## Screening films with (110) faces that contain copper for a chosen work function

Among 10 films with (110) faces that contain copper, we look for a work function of 4.957 eV within 0.060 eV. Candidates are run one after another, with PBEsol in the unnamed code.

The table lists the mean nearest-neighbour distance of each candidate from earlier calculations.

| candidate | crystal structure | film | mean nearest-neighbour distance (Å) |
|---|---|---|---|
| In4CuAg(110) | Cmme | 7.0 Å | 2.7233 |
| Mg3CuO4(110) | – | 12 Å, Cu at the surface | 2.0508 |
| Li4Cd2CuAg(110) | – | 9 Å, Cu at the surface | 2.6309 |
| Al6In4Co5Cu5(110) | – | 10 Å, In at the surface | 2.4517 |
| ScHfCu2(110) | P4/mmm | 4.5 Å | 2.5651 |
| Cu4SeO(110) | P-43m | 9.9 Å | 1.9685 |
| NiCu(110) | P4/mmm | 8.7 Å | 2.4372 |
| ZnCuO2(110) | Pmma | 6.0 Å | 1.8848 |
| Mn2FeCuPd2Si2(110) | – | 8 Å, Cu at the surface | 2.4668 |
| AlCu8(110) | I4/mmm | 10.8 Å | 2.5017 |

Among films with (110) faces that contain copper, mean nearest-neighbour distance and work function mostly move in opposite directions: a larger mean nearest-neighbour distance tends to mean a smaller work function. This guides our choice.

The search begins with ScHfCu2(110). The result is 3.713 eV. Too low. Next is Mg3CuO4(110), whose mean nearest-neighbour distance is smaller, at 2.0508 Å. The result is 5.987 eV. Above target. AlCu8(110) has a larger mean nearest-neighbour distance, 2.5017 Å, and gives 4.584 eV. A line through the last two points suggests a mean nearest-neighbour distance of roughly 2.3818 Å. Among those left, NiCu(110) is closest at 2.4372 Å and gives 4.996 eV. That matches 4.957 eV. The search ends after four runs.